For TaNb4N5 (C2/m), the mean nearest-neighbour distance depends on pressure. The aim is a value of 2.128 Å, within 0.001 Å. The calculations are done with PBEsol in VASP. The settings at which a calculation may be performed are restricted to 0, 5, 10 and 15 GPa.

The first result is 2.146 Å. It comes from the run at 5 GPa. So far the result was too high. It is known that pressure usually brings the atoms closer together. That pointed to 15 GPa as the next setting. The run gave 2.128 Å. This is within the tolerance. The search ends here.